We sought the biaxial strain in the (111) plane at which the band gap of AlSb (zinc blende) reaches 1.3 eV, within 0.1 eV. The band gap was calculated with G0W0@PBE in ABINIT. The crystal structures had been relaxed beforehand with PBEsol. Only 0, +1, +2 and +3 % are available as settings for the runs.

The first run, at 0 %, gives 1.7 eV. An extreme setting was tried first. It gave a value that was too high, which left settings on one side only. The second run, with +2 %, gave 1.4 eV. The search stops here, since the result matches 1.3 eV within the tolerance.